## Finding the biaxial strain in the (010) plane that gives Pb4Te2SeS (Pmm2) a chosen density

Suppose we need the density of Pb4Te2SeS (Pmm2) to be 8.08 g/cm³, within 0.02 g/cm³. We find the biaxial strain in the (010) plane that achieves this by calculating with PET-OMAD-S in UPET 0.3.1 at one setting after another. The available settings are -1.6, -0.8, 0, +0.8 and +1.6 %. Any answer therefore has to be one of these values.

Our first calculation is at -1.6 %. The result is 8.45 g/cm³. The result so far is too high. Since stretching a crystal usually lowers its density, the next setting should lie on the side that corrects this, so we ran -0.8 %, which gave 8.32 g/cm³.

The last two runs define a straight line, and it meets the target at about +0.68 %. Since +0.8 % is the nearest setting we can use, we run there and find 8.08 g/cm³. This meets the target within the tolerance, and the search stops here. All together, three runs were made.